The pressure at which ZrTaGe2 (Pmm2) reaches a given lattice parameter c

The question here is what pressure brings the lattice parameter c of ZrTaGe2 (Pmm2) to 5.2945 Å, within 0.0060 Å. Runs with PBEsol in VASP 6.6.1 are used to find it. The data set contains runs for 0, 2.5, 5 and 10 GPa, and for no other settings.

Starting at 0 GPa, the calculation gives 5.3579 Å. The current value is too high, and pressure usually shortens the lattice parameters. The search therefore moves to 2.5 GPa, which gives 5.3235 Å. The last two runs define a straight line that meets the target at about 4.6 GPa. The nearest setting available is 5 GPa, where the calculation gives 5.2914 Å. The result is within the tolerance, so the search stops here.